Calculations with rev-vdW-DF2 in VASP were used to find the biaxial strain in the (0001) plane at which GeSb2Te3Se (R3m) has an in-plane stress of 1.1 GPa, within 0.1 GPa. The accessible settings are restricted to -1.6, -0.8, +0.8 and +1.6 %.

A first calculation at -1.6 % yielded -1.2 GPa. So far the result is too low. It is known that more stretching needs more tensile stress. The search therefore moves to +0.8 %. There the value is 0.6 GPa. A straight line through the last two runs reaches the target at about +1.47 %. The nearest available setting is +1.6 %, which gave 1.1 GPa. This meets the tolerance. In total, the search required three runs.